At which pressure does the minimum direct gap of GaInCu2O4 (C2/m) reach 1.270 eV, within 0.010 eV? Calculations with mBJ in VASP answer this. Relaxation of the structures was done earlier, with r2SCAN. Only the values 0, 2.5, 5 and 7.5 GPa can be sampled in the calculations.

The search begins at 0 GPa, which gives 1.069 eV. Run one used the outermost setting, and the value came out too low. The remaining settings are all on one side. The search moved to 5 GPa. This run gave 1.204 eV. A straight line through the last two runs reaches the target at about 7.4 GPa. The nearest available setting is 7.5 GPa, which gives 1.266 eV. This value is close enough to the target. The search is complete after three runs.